Finding the biaxial strain in the (100) plane that gives Al2GaBN4 (I-42m) a target bulk modulus

Runs with PBEsol in Quantum ESPRESSO are used to find the biaxial strain in the (100) plane at which the bulk modulus of Al2GaBN4 (I-42m) equals 223 GPa within 1 GPa. Calculations are available only at the following settings: -0.8, 0, +0.8 and +1.6 %.

At -0.8 %, the result is 238 GPa. Starting at an extreme setting gave a value above the target. The remaining candidates therefore all lie on one side, and +0.8 % is tried next. The result is 223 GPa. This meets the target: at +0.8 % the value is 223 GPa, after two runs.